Target: a substitution energy of 2.398 eV, within 0.300 eV, from a pool of 11 chlorine-doped crystals. Each run covers one candidate, using PBEsol in VASP.

From earlier calculations, the distance to the site's neighbours of every candidate is already known:

```json
[
  {"candidate": "SnO2", "crystal structure": "P4_2/mnm", "defect": "Cl-doped, −0.8% biaxial strain in the (001) plane, cell of 24 atoms", "mean distance to neighbours (Å)": 2.422},
  {"candidate": "In2TeC", "crystal structure": "R3m", "defect": "Cl-doped, cell of 28 atoms", "mean distance to neighbours (Å)": 2.889},
  {"candidate": "Al3GaO6", "crystal structure": "R3", "defect": "Cl-doped, cell of 40 atoms", "mean distance to neighbours (Å)": 2.272},
  {"candidate": "Ta4NbC5", "crystal structure": "R-3m", "defect": "Cl-doped, cell of 40 atoms", "mean distance to neighbours (Å)": 2.498},
  {"candidate": "PbSe", "crystal structure": "rock salt", "defect": "Cl-doped, cell of 32 atoms", "mean distance to neighbours (Å)": 3.135},
  {"candidate": "Hf3AlN", "crystal structure": "Cmcm", "defect": "Cl-doped, cell of 30 atoms", "mean distance to neighbours (Å)": 2.421},
  {"candidate": "YIO", "crystal structure": "–", "defect": "Cl-doped, sheet, cell of 24 atoms", "mean distance to neighbours (Å)": 2.519},
  {"candidate": "Mg4Te3Se", "crystal structure": "P-4m2", "defect": "Cl-doped, cell of 32 atoms", "mean distance to neighbours (Å)": 2.670},
  {"candidate": "MgZnS2", "crystal structure": "P-4m2", "defect": "Cl-doped, +1.5% biaxial strain in the (001) plane, cell of 32 atoms", "mean distance to neighbours (Å)": 2.625},
  {"candidate": "ZrTiCN", "crystal structure": "P4mm", "defect": "Cl-doped, cell of 32 atoms", "mean distance to neighbours (Å)": 2.448},
  {"candidate": "MgZn5O6", "crystal structure": "P31m", "defect": "Cl-doped, cell of 36 atoms", "mean distance to neighbours (Å)": 2.397}
]
```

Guiding the search is a trend seen earlier in chlorine-doped crystals, whose members with a larger distance to the site's neighbours mostly show a lower substitution energy. A first run on Cl-doped ZrTiCN yields 0.546 eV. The value lies below the target. Next is Cl-doped Al3GaO6, whose distance to the site's neighbours of 2.272 Å is smaller, and it gives 7.304 eV. The linear estimate from the last two results is a distance to the site's neighbours of about 2.400 Å. Cl-doped MgZn5O6, with 2.397 Å, is nearest among those left and gives 2.264 eV. That matches the target of 2.398 eV, and the search among crystals stops here.